Finding the biaxial strain in the (001) plane that gives Si5Ge7 (Cm) a chosen volume per atom

My aim was to find the biaxial strain in the (001) plane for which the volume per atom of Si5Ge7 (Cm) comes to 21.48 Å³ with an accuracy of 0.05 Å³. I did this with PET-OMat-S in UPET 0.3.1. My calculations are limited to the settings -3.6, -2.4, -1.2 and 0 %.

At 0 %, where I began, the value came out as 22.24 Å³. The value so far was too high. Since stretching a crystal usually gives it more volume, I moved to -2.4 %, which gave 21.50 Å³. At -2.4 % I got 21.50 Å³, which meets the target, so the search ended here after two runs.